I sought the strain along [001] under uniaxial stress at which the volume per atom of Ca (fcc) reaches 43.36 Å³ within 0.01 Å³, using MEAM calculations in LAMMPS 22 Jul 2025. Calculations can be carried out only at the following settings: -3, -2, -1 and 0 %.

The first run, at 0 %, gave 43.45 Å³.

It is known that stretching a crystal usually gives it more volume. As my value so far was too high, I moved to -1 %, where the calculation gave 43.36 Å³. This is close enough to 43.36 Å³ to fall within the tolerance, so no further runs were needed.